Using PBE in VASP 6.6.1, we calculate the band gap of 11 crystals that contain aluminium one at a time until one reaches 1.938 eV, within 0.200 eV.

Earlier calculations provide the formation energy for each of the candidates, which we collect in the table below.

| candidate | structure | formation energy (eV/atom) |
|---|---|---|
| AlGa5N6 | Cm | -0.6209 |
| AlInB2As4 | R3m | 0.1148 |
| Al2TlP3 | I-4m2 | -0.3205 |
| La3TiAl2O9 | P4/mmm | -3.2547 |
| Sc2Ta2Al3GaSi4 | C2 | -0.2759 |
| Hf2MnAl2Mo | Amm2 | -0.3449 |
| SrZrAl2O6 | R32 | -2.9994 |
| LiAlO2 | R3m | -2.6469 |
| AlGaSiO5 | Pc | -2.5624 |
| YAlGaN3 | Cm | -1.1044 |
| TiNbAl4CuRu | P-4m2 | -0.3056 |

Earlier results for crystals that contain aluminium show that those with a higher formation energy mostly have a smaller band gap, and we use this to guide the choice of the next candidate.

Beginning with Sc2Ta2Al3GaSi4, we find a band gap of 0.000 eV.

The value is too low. A lower formation energy should help, so we take YAlGaN3, whose formation energy is -1.1044 eV/atom, and obtain 2.427 eV.

On a straight line through the last two points, the target corresponds to a formation energy of about -0.9375 eV/atom. We therefore take AlGa5N6, whose formation energy of -0.6209 eV/atom is the closest left, and obtain 2.055 eV.

We have therefore found the crystal in question and can stop here.